Setting the uniaxial stress of BaTiO3 (R3m) through the choice of strain along [0001] under uniaxial stress

Which strain along [0001] under uniaxial stress gives BaTiO3 (R3m) a uniaxial stress of -7.8 GPa, within 0.7 GPa? Runs with PBEsol in GPAW 26.7.0 settle it. Only -3, -1.5, +1.5 and +3 % are available as settings for the runs.

We start at +1.5 % and obtain 3.4 GPa. The current result is too high. Because more stretching needs more tensile stress, the step goes to -3 %. It gives -8.3 GPa. That meets the target -7.8 GPa within the tolerance. Search complete after two runs. Exactly -7.8 GPa would require about -2.81 %, by interpolation between the runs.